Biaxial strain in the (010) plane and the density of MgZnO2 (Cm)

At which biaxial strain in the (010) plane does the density of MgZnO2 (Cm) come to 4.211 g/cm³, within a tolerance of 0.007 g/cm³? This is established through calculations with rigid-ion Morse using LAMMPS. The set of permitted settings comprises -1, 0, +1 and +2 % and nothing beyond these.

At +2 %, the first run produces a value of 4.194 g/cm³.

It is known that stretching a crystal usually lowers its density. As the value at this stage is too low, the search proceeds to +1 %, which gives 4.230 g/cm³. The settings +1 % and +2 % are adjacent among those available, and the target of 4.211 g/cm³ lies between their results, yet neither result falls within the tolerance. The closer of the two is +2 %, with 4.194 g/cm³. Linear interpolation between the two results places the target at about +1.5 %.